Target: a refractive index at 589 nm with excitons of 2.56, within 0.04. The candidates are 15 crystals that contain magnesium. Their refractive index at 589 nm with excitons is calculated one by one with HSE06+BSE in VASP. Relaxation of the structures was done first, with r2SCAN.

The mean atomic mass needs no calculation here. The known values are listed below.

| candidate | structure | mean atomic mass (u) |
|---|---|---|
| MgSnO3 | R-3 | 38 |
| Mg2SiGeN4 | I-4 | 26 |
| MgHfO3 | R3c | 50 |
| Mg2SeS | P3m1 | 40 |
| MgSe | rock salt | 52 |
| MgTe | rock salt | 76 |
| CaMgC4 | Cmmm | 19 |
| MgZrTiO5 | Cmc2_1 | 30 |
| MgSnO3 | Cmcm | 38 |
| MgZn2S3 | Cmc2_1 | 42 |
| Mg2SeS | I-42d | 40 |
| Mg3ZnGe2O8 | R-3m | 29 |
| Mg3CdSe4 | P-43m | 63 |
| Mg6CdO7 | I4/mmm | 26 |
| Mg3ZnO4 | P-43m | 25 |

Earlier results cover crystals that contain magnesium. In them, a higher refractive index at 589 nm with excitons usually accompanies a higher mean atomic mass. That trend guides which candidate comes next. First candidate: Mg2SiGeN4. The calculation gives 2.24. That is too low. The next candidate has a higher mean atomic mass. It is MgSnO3 (R-3), with a mean atomic mass of 38 u. It gives 1.99. Against the rule of thumb, MgSnO3 (R-3) moved the value away from the target. The mean atomic mass does not settle everything. The search carries on. Since the result is too low, the next candidate should have a higher mean atomic mass. We take Mg3CdSe4 (63 u) and get 2.55. That is the crystal looked for. No further candidates are needed.